# Tuning Cd2SeS (P-6m2) to a chosen mean nearest-neighbour distance by varying the biaxial strain in the (0001) plane

Using Quantum ESPRESSO with PBEsol, we search for the biaxial strain in the (0001) plane at which Cd2SeS (P-6m2) has a mean nearest-neighbour distance of 2.7745 Å, to within 0.0020 Å. Runs can be done at -1.2, 0, +1.2 and +2.4 %, but not at any setting in between or beyond.

The search begins at -1.2 %, with a result of 2.7488 Å.

Physics helps here: stretching a crystal usually moves its atoms apart. As the current value is too low, we move to +1.2 %. The result is 2.7747 Å. That meets the target of 2.7745 Å. The search is complete after two runs.